Which of 12 crystals of space group P3m1 has a density of 11.440 g/cm³, within 0.300 g/cm³? We calculate the density with PBEsol in Quantum ESPRESSO 7.5, one candidate at a time.

Before any calculation, we have the mean atomic mass of every candidate, as follows.

| candidate | mean atomic mass (u) |
|---|---|
| LaTiO3 | 47 |
| CuAgSn2 | 102 |
| MnSiN2 | 28 |
| TiTaSi2C4 | 42 |
| AlGa2In3N6 | 50 |
| AlIn5Pd3 | 102 |
| HfTiCN | 63 |
| Ta2Cu3Ag | 110 |
| ZrSiGe2 | 66 |
| ZrTi2W3N6 | 69 |
| Hf3VC2N2 | 80 |
| Ga5InAs5P | 72 |

The choice of candidates draws on earlier results for crystals of space group P3m1: within this group, a higher density mostly accompanies a higher mean atomic mass. We begin with MnSiN2, which gives 4.871 g/cm³. Since the result falls short of the target, the next candidate has a higher mean atomic mass. We take Hf3VC2N2 (80 u) and find 11.653 g/cm³. Here the result agrees with the target of 11.440 g/cm³, which identifies this crystal as the one sought.